The question is at which biaxial strain in the (010) plane the strain normal to the plane of Ni2SiGe (Pmc2_1) reaches 0.485 %, to within 0.100 %. Calculations with VASP 6.6.1 at the PBE level are used to answer it. Calculations are, however, available only at -1, -0.5, +0.5 and +1 %, so the answer must be drawn from these settings alone.

We begin at +0.5 %, which gives −0.478 %. −0.5 % is the setting taken next. The reasoning is straightforward: the value is at present too low, and a crystal that is stretched in a plane usually gets thinner across it. At −0.5 % the calculation gives 0.490 %. The target of 0.485 % is thereby met to within the tolerance, and the search stops here. The runs, interpolated, suggest that 0.485 % itself corresponds to approximately −0.495 %.